Here is a search problem. For MgGeN2 (R-3m), at which biaxial strain in the (0001) plane does the minimum optical phonon frequency come to 208 cm⁻¹ within 1 cm⁻¹? The runs use MACE-MPA-0+D3(BJ) in MACE. For this exercise, a calculation can be done at -2, -1, 0, +1 and +2 %, but not in between or beyond these values.

Our first try is at 0 %, and it comes out at 195 cm⁻¹. Since the result is too low and one point says nothing about the trend, we also try -2 %. This gives 208 cm⁻¹. That is close enough to the target of 208 cm⁻¹, and we can stop.